What biaxial strain in its plane gives InBiPBr (single layer) the mean nearest-neighbour distance we are after

The aim here is to find the biaxial strain in its plane at which InBiPBr (single layer) has a mean nearest-neighbour distance of 2.8165 Å, give or take 0.0020 Å, using calculations with PBEsol in VASP. The calculations can only be run at a fixed set of settings, however: 0, +1, +2 and +4 %.

A first calculation at 0 % comes out at 2.8074 Å. Because stretching a crystal usually moves its atoms apart, a value that is too low points towards +2 %. Running that setting yields 2.8252 Å. Drawing a straight line through the two most recent results puts the target near +1.0 %. We run at +1 %, the closest setting on offer, and get 2.8168 Å. With 2.8168 Å at +1 %, the target is met, after three runs in all.